At which share of Zn replaced by Cd does MgZn2O3 (Cm) reach a band gap of 0.964 eV, to within 0.050 eV? This is settled by LDA calculations run in GPAW with local orbitals. The geometries used here come from an earlier relaxation with PBE. Of all possible settings, only 0, 25, 50, 75 and 100 % can be used in a run.

First run at 50 %: 0.851 eV.

The value lies below the target. Since one run cannot tell which direction helps, a second is made at 75 %, with 0.596 eV.

Moving away from the target means going back. At 25 %, on the other side, the result is 0.989 eV.

Close enough to 0.964 eV. Done after three runs.

Between the runs, interpolation places the exact target of 0.964 eV at about 29.5 %.